At which strain along [110] under uniaxial stress does the volume per atom of SrVO3 (cubic perovskite) reach 11.138 Å³, within 0.004 Å³? We answer this with PBEsol calculations in VASP. The available runs cover 0, +0.5, +1 and +1.5 % and no other settings.

The first run, at +1 %, gives 11.167 Å³. The current result is too high, and stretching a crystal usually gives it more volume. The next run therefore uses 0 % and yields 11.114 Å³. The last two runs, joined by a straight line, point to roughly +0.45 %. At +0.5 %, the nearest available setting, the result is 11.140 Å³. With the result inside the tolerance around the target of 11.138 Å³, the search finishes after three runs.